Among 10 crystals that contain oxygen, we look for a minimum direct gap of 3.92 eV, within 0.10 eV, and run vdW-DF2 in SIESTA on one candidate at a time. A relaxation with PBE precedes these calculations and fixes the structures.

The known mean atomic mass of all candidates appears in the table below.

<table>
<tr><th>candidate</th><th>structure</th><th>mean atomic mass (u)</th></tr>
<tr><td>LiNbO3</td><td>R-3</td><td>29.57</td></tr>
<tr><td>LaLu2BiO6</td><td>P-3m1</td><td>79.38</td></tr>
<tr><td>ZrHfO4</td><td>P-4m2</td><td>55.62</td></tr>
<tr><td>ZnGa4CdO8</td><td>F-43m</td><td>41.76</td></tr>
<tr><td>SnO2</td><td>P3_121</td><td>50.24</td></tr>
<tr><td>SrHfAl2O6</td><td>Imm2</td><td>41.61</td></tr>
<tr><td>SrMoO4</td><td>I4_1/a</td><td>41.26</td></tr>
<tr><td>Ba2ZnB6O12</td><td>R-3</td><td>28.42</td></tr>
<tr><td>LaSc2BiO6</td><td>P-3m1</td><td>53.38</td></tr>
<tr><td>CO2</td><td>P3_121</td><td>14.67</td></tr>
</table>

Among crystals that contain oxygen, a higher mean atomic mass mostly goes with a smaller minimum direct gap, according to earlier results. The search uses this to pick the next candidate.

1. Our first calculation, on ZnGa4CdO8, returns 1.87 eV.
2. Since the value lies below the target, we choose a lower mean atomic mass and calculate CO2 (14.67 u), which gives 6.32 eV.
3. From a linear estimate, the target lies at a mean atomic mass of about 29.28 u. Among the candidates left, LiNbO3 is closest with 29.57 u, giving 3.87 eV.

With this result the search finds its crystal and stops after three runs.